**Screening crystals that contain aluminium for a target effective hole mass**

The aim is to identify which of 11 crystals that contain aluminium has an effective hole mass of 0.97 mₑ, within 0.04 mₑ. The effective hole mass is calculated for one candidate at a time, using PBE in CP2K. For all candidates, the band gap has already been calculated. The values are collected below.

\begin{tabular}{lrr}
\hline
candidate & structure & band gap (eV) \\
\hline
AlGa4P4N & Cm & 0.44 \\
Sc3Al2N5 & C2/m & 0.65 \\
LaScAl2O6 & P-3m1 & 3.50 \\
Al2GaIn3N6 & P31m & 0.67 \\
YAl2InN4 & P2/m & 1.20 \\
AlIn2AsP2 & Imm2 & 0.82 \\
Al5AsP3N & Cm & 0.34 \\
AlAgSeS & Cc & 1.41 \\
AlGa2In3N6 & P1 & 0.78 \\
Y3ScAl6In2N12 & P31m & 1.85 \\
ScAlN2 & P-6m2 & 1.72 \\
\hline
\end{tabular}

Among crystals that contain aluminium, a larger band gap has mostly been found together with a larger effective hole mass in earlier results, and the search is directed accordingly. Starting with AlGa4P4N, the result obtained is 0.38 mₑ. As the result is too low, a candidate with a larger band gap is taken next. For ScAlN2 (1.72 eV), the calculation gives 0.38 mₑ. Being below the target, this result points to a crystal with a larger band gap. LaScAl2O6, whose band gap is 3.50 eV, gives 1.59 mₑ. As the result is too high, a candidate with a smaller band gap is taken next. For Y3ScAl6In2N12 (1.85 eV), the calculation gives 1.24 mₑ. The search ends without a match. Based on the results so far and the rule that guided the search, the wanted crystal should have a band gap between 1.72 eV and 1.85 eV, but none of the remaining candidates falls in that interval. After four runs, the closest result was that of Y3ScAl6In2N12, at 1.24 mₑ.